## Mo (bcc): finding the share of Mo replaced by V that gives the wanted density

Here we look for a share of Mo replaced by V that brings the density of Mo (bcc) to 8.778 g/cm³. The tolerance is 0.200 g/cm³. The runs use PET-OMAD-S in UPET 0.3.1. Pick from 0, 25, 50, 75 and 100 %. Those are the only settings we can run.

The first try is at 0 %, and it gives 10.392 g/cm³. Since the first setting was at the end of the list and gave a value that is too high, the remaining settings all lie on one side. We take 50 %. The result is 8.714 g/cm³.

That is within the tolerance, so the search stops here. Between the runs, interpolation gives about 48.1 % for exactly 8.778 g/cm³.